The question was at which biaxial strain in the (110) plane the mean nearest-neighbour distance of CaTl2Si2 (P4mm) came to 2.842 Å, within 0.001 Å. This was answered by PBEsol calculations in VASP 6.6.1. Only the settings -1, -0.5, 0, +0.5 and +1 % were available for runs.

A first calculation at −1 % gave 2.820 Å. So far the result was too low. It is known that stretching a crystal usually moves its atoms apart. On that basis 0 % was chosen next. It gave 2.831 Å. A straight line through the last two runs reached the target at about +1.00 %. The nearest available setting was +1 %, which gave 2.842 Å. The result lay within the tolerance, so the search stopped there.